Among 14 films with (001) faces that contain sulfur, the one sought has an electron affinity of 2.2 eV, allowing 0.1 eV. Its electron affinity is obtained candidate by candidate with HSE06@PBE in GPAW 26.7.0. The crystal structures had been relaxed with PBEsol before these calculations. The table lists the band gap for each candidate, known from earlier calculations.

```
candidate        crystal structure                     film  band gap (eV)
CdBiS2Cl(001)                 Pnma                   12.5 Å          1.894
Na2S(001)                     Pnma                   16.6 Å          2.906
Ca3Mo3S4O8(001)                  –    8 Å, S at the surface          2.903
BaSeS3(001)                 P2_1/m                   13.6 Å          1.998
PbS(001)                 rock salt                   11.8 Å          1.635
SnS2(001)                    Fd-3m                    5.2 Å          2.302
SrS(001)                 rock salt                    9.0 Å          3.607
MgSnS2(001)                      –  10 Å, Sn at the surface          1.314
BaZrS3(001)                   Pnma                    6.9 Å          2.806
MgS(001)                 rock salt                   15.5 Å          3.890
Na3AsS4(001)                 I-43m                   17.5 Å          2.685
Na3PS3O(001)                     –   14 Å, O at the surface          3.346
TaAgS3(001)                   Pnma                   12.3 Å          1.425
Na3PSeS3(001)                    –  14 Å, Se at the surface          3.234
```

Earlier results for films with (001) faces that contain sulfur show that those with a larger band gap mostly have a smaller electron affinity. This guides the choice among the candidates.

CdBiS2Cl(001) comes first. Its electron affinity is 3.8 eV.

Since the result exceeds the target, Na3PS3O(001) follows, its band gap being larger at 3.346 eV. The result is 2.3 eV.

Here the crystal that was looked for is found, and no further candidates are needed.